Among 12 crystals of space group I-4m2 that contain nitrogen, a crystal with a density of states near the Fermi level of 0.657 states/eV per atom, within 0.020 states/eV per atom, is sought. Candidates are calculated one after the other with PBEsol in Quantum ESPRESSO.

The following table lists the volume per atom of the candidates, taken from earlier calculations.

```
candidate  volume per atom (Å³)
RuMoN                    11.519
Ti4CN                    12.678
Ga3Sb2N                  21.707
Au4NCl                   17.842
TiMoN                    11.680
VWCN                      9.420
CrWCN                     9.378
GaCu2IN2                 13.420
LaTaZn2N4                12.902
Ga3AsN2                  14.552
ScCu2IN2                 13.962
LiTa2InN4                10.507
```

For crystals of space group I-4m2 that contain nitrogen, it is known from earlier results that a larger volume per atom mostly goes with a lower density of states near the Fermi level. Candidates are chosen with this in mind.

A first calculation was made for LaTaZn2N4, giving 0.028 states/eV per atom. The value is too low. The search moves to a smaller volume per atom. For CrWCN, with 9.378 Å³, the result is 0.646 states/eV per atom. Since this crystal meets the target, it is taken as the result of the search, which required two runs.